The mean nearest-neighbour distance of Na3HfF8 (Cmcm) is to be brought to 2.0793 Å, within 0.0008 Å, by adjusting the biaxial strain in the (010) plane. All runs use PBE in VASP. Only the settings -4.5, -3, -1.5 and 0 % are accessible to the calculations.

A first calculation is made at 0 %, with the result 2.0821 Å. At this stage the result is too high. It is known that stretching a crystal usually moves its atoms apart. The search therefore moves to −3 %, where the value is 2.0749 Å. A straight line through the last two runs reaches the target at about −1.2 %. The nearest available setting, −1.5 %, gives 2.0789 Å. With this result inside the tolerance, the search stops.